We search 13 crystals that contain cadmium for one whose formation energy equals −1.5042 eV/atom within 0.0700 eV/atom. Each candidate requires a calculation with PBE+D3(BJ), carried out in SIESTA 5.4.2.

Values of the volume per atom from earlier calculations are available for all candidates and are listed below.

| candidate | structure | volume per atom (Å³) |
|---|---|---|
| CaCdSi2O6 | C2/c | 12.2 |
| Cd7Se6S | Imm2 | 28.3 |
| CdHgS2 | P3m1 | 26.0 |
| Zn5CdHg2S8 | Pm | 21.4 |
| CdSnO2 | P4mm | 16.6 |
| Cs2CdCl4 | I4/mmm | 33.6 |
| Mg2Zn2Cd2SO5 | Cm | 14.9 |
| Zn4CdSe5 | I-4m2 | 24.3 |
| ZnCdSnO4 | Pmma | 13.3 |
| ZnCdSiGeO6 | R3 | 10.4 |
| ZnCdHgTe3 | P3m1 | 33.5 |
| ZnCdTe2 | R3m | 31.9 |
| MgCdO2 | R-3m | 11.3 |

Since earlier results for crystals that contain cadmium show that a larger volume per atom mostly comes with a higher formation energy, the candidates are chosen with this in mind. For ZnCdTe2, taken first, the result is −0.2545 eV/atom. Since the value lies above the target, CdSnO2 follows, with its smaller volume per atom of 16.6 Å³. It yields −1.1031 eV/atom. The value is above the target, which points to a smaller volume per atom. Accordingly, CaCdSi2O6 (volume per atom 12.2 Å³) is calculated and gives −2.6638 eV/atom. The last two results indicate, by a linear estimate, a volume per atom of roughly 15.5 Å³. Among those left, Mg2Zn2Cd2SO5 with 14.9 Å³ is nearest, and its result is −1.5262 eV/atom. The result falls within the tolerance, and the search among the crystals stops here after four runs.